**A search over crystals that contain molybdenum for a set Young's modulus**

We have 10 crystals that contain molybdenum. We look for one with a Young's modulus of 318.3 GPa, within 6.0 GPa. Each candidate is calculated separately with PET-MAD-S 1.6, using UPET 0.3.1.

From earlier calculations, each candidate has a known formation energy. The table gives them.

| candidate | structure | formation energy (eV/atom) |
|---|---|---|
| TaMo5 | P2/m | -0.06 |
| WMoSi2Ge2 | Amm2 | -0.15 |
| Mo2Si3Ge | P4mm | -0.36 |
| WMoB4 | P-6m2 | -0.41 |
| WMoBiP3 | Cm | -0.10 |
| W3Mo5 | P2/m | 0.00 |
| TaNbMo4 | Cmmm | -0.12 |
| Ta4NbMoC6 | Cm | -0.60 |
| NbMoC2 | P4/mmm | -0.28 |
| Hf2WMoSi4 | Pmm2 | -0.26 |

Among crystals that contain molybdenum, a higher formation energy mostly goes with a lower Young's modulus. This is known from earlier results, and it guides our choice. First we calculate WMoBiP3. This gives 237.3 GPa. The value is below the target. The next candidate should have a lower formation energy. We take NbMoC2, whose formation energy is -0.28 eV/atom. The result is 314.6 GPa. This is the crystal sought. We found it after two runs.